The question is at which biaxial strain in the (100) plane the minimum direct gap of ZrTiO4 (P2_1/m) comes to 2.761 eV, within 0.005 eV. The runs use PBEsol in SIESTA. Before these calculations, the structures had been relaxed with PBE. Runs are possible only at -1.5, -0.75, 0, +0.75 and +1.5 %.

The search starts at 0 %. The result is 2.788 eV. The value so far is too high. A second run follows at +0.75 %, to see which way to go. Result: 2.763 eV. The result is close enough to the target. No further run is needed.